Which of 13 crystals of three elements has a maximum zone-centre phonon frequency without LO shift of 127 cm⁻¹, within 10 cm⁻¹? To answer this, the maximum zone-centre phonon frequency without LO shift of one candidate after another is calculated with r2SCAN in GPAW.

The volume per atom of each candidate is already known from earlier calculations and is listed in the table below.

| candidate | structure | volume per atom (Å³) |
|---|---|---|
| ZnHg3Te4 | P-43m | 33.588 |
| Li2CoCl4 | Cmmm | 18.788 |
| CsNa2Bi | Heusler | 34.583 |
| NaInTe2 | I4/mcm | 31.629 |
| CuAgSe | Cmcm | 20.152 |
| Al2BiAs | P3m1 | 27.286 |
| In4As3P | P-43m | 27.639 |
| LiPSe2 | Cm | 20.744 |
| CuAu2Sn | Heusler | 17.844 |
| KMgP | P4/nmm | 24.880 |
| Li2InNi | F-43m | 14.645 |
| TlBiS2 | R-3m | 27.219 |
| Li2GaIr | F-43m | 13.198 |

The search is guided by a trend seen in earlier results for crystals of three elements, where a larger volume per atom mostly comes with a lower maximum zone-centre phonon frequency without LO shift.

The first candidate is TlBiS2, and its maximum zone-centre phonon frequency without LO shift comes out as 242 cm⁻¹.

The result lies above the target, so the next choice is CsNa2Bi, with a larger volume per atom of 34.583 Å³. This gives 125 cm⁻¹.

This crystal is therefore the one that was looked for, and the search ends here.